**The volume per atom across crystals of space group I4/mmm: looking for a given value**

This section searches 11 crystals of space group I4/mmm for one with a volume per atom of 25.61 Å³. A deviation of 0.60 Å³ is allowed. Each candidate is calculated separately with PBEsol+D3(BJ) in VASP 6.6.1.

For all candidates, the mean atomic mass is already available. The following table lists it.

```
candidate  mean atomic mass (u)
MoSi2                        51
Ga3Sb                        83
HfH3                         45
In                          115
Sn                          119
WSi2                         80
HgI                         164
Cu                           64
Ga                           70
CoO                          37
CePd2P2                      83
```

The choice of candidate follows earlier results. For crystals of space group I4/mmm, the mean atomic mass and the volume per atom mostly rise together.

The search begins with Ga3Sb. Its volume per atom is 19.62 Å³. This result is too low. So the next candidate should have a higher mean atomic mass. I chose In, with a mean atomic mass of 115 u. It gives 24.29 Å³. Following a linear estimate, the target should lie at a mean atomic mass of about 124 u. No remaining crystal is closer to this than Sn, at 119 u. Its result is 25.40 Å³. The result lies within the tolerance. This crystal is the answer, found after three runs.